**Picking a crystal by its Fermi velocity: a look at crystals of the CdI2 type**

We are looking for a crystal with a Fermi velocity of 4.97 ×10⁵ m/s, within 0.40 ×10⁵ m/s, among 15 crystals of the CdI2 type. The Fermi velocity of each candidate is calculated with r2SCAN in VASP, one by one. From previous calculations, the candidates have these values of mean nearest-neighbour distance:

```
candidate  mean nearest-neighbour distance (Å)
WMo2                                     2.730
SrSi2                                    2.673
V2N                                      1.995
NiRu2                                    2.602
Mo2C                                     2.114
Al2Pb                                    2.920
Cr2C                                     1.951
Fe2Ni                                    2.505
CoNi2                                    2.454
MgAl2                                    2.861
ZnAl2                                    2.791
NaGe2                                    2.684
MnFe2                                    2.422
W2C                                      2.124
CaSi2                                    2.607
```

Earlier results for crystals of the CdI2 type offer a useful guide: those with a larger mean nearest-neighbour distance mostly have a higher Fermi velocity as well. First up is NiRu2, and its Fermi velocity is 3.77 ×10⁵ m/s. The value lies below the target. A crystal with a larger mean nearest-neighbour distance should help, so NaGe2 (2.684 Å) is next, giving 5.13 ×10⁵ m/s. This crystal fits the target of 4.97 ×10⁵ m/s, and the search ends here.